Finding the pressure at which ScAlMgO4 (R3m) reaches a target volume per atom

Calculations with rigid-ion Morse in LAMMPS are used to determine the pressure at which the volume per atom of ScAlMgO4 (R3m) equals 10.63 Å³, within a tolerance of 0.02 Å³. Only the settings 0, 2, 4 and 8 GPa can be used in the calculations.

A first calculation is made at 0 GPa. The result is 10.76 Å³. It is known that pressure lowers the volume per atom. With the present value too high, the search therefore continues with 4 GPa, and the result is 10.54 Å³. A linear estimate from the last two runs places the target near 2.4 GPa. We therefore run at 2 GPa, the closest setting available, and obtain 10.64 Å³. Since this is within the tolerance, the search is complete.